Which of these 8 crystals that contain silicon has an effective electron mass of 0.34 mₑ, within 0.02 mₑ? I calculated the effective electron mass one candidate at a time with mBJ in VASP. All structures come from an earlier relaxation with PBEsol.

Earlier calculations give the band gap of every candidate, listed below.

```
candidate   structure  band gap (eV)
Zr2HfSiO8       P-4m2           3.24
SiSn3O8          C2/m           2.83
Mg2HfSiO6          R3           6.94
HfSiGePbO8         P2           2.71
Hf2SiGeO8       P-4m2           4.29
Si4Ge             R3m           1.18
MgSiN2           P3m1           2.43
Si2SnO6          C222           5.46
```

Past results on crystals that contain silicon point one way. A larger band gap usually comes with a larger effective electron mass, and that helps decide what to try.

Si4Ge goes first and comes out at 0.29 mₑ. That's too low, so next is a crystal with a larger band gap: MgSiN2, at 2.43 eV. It gives 0.33 mₑ. So this crystal is the one, and no further candidates need checking.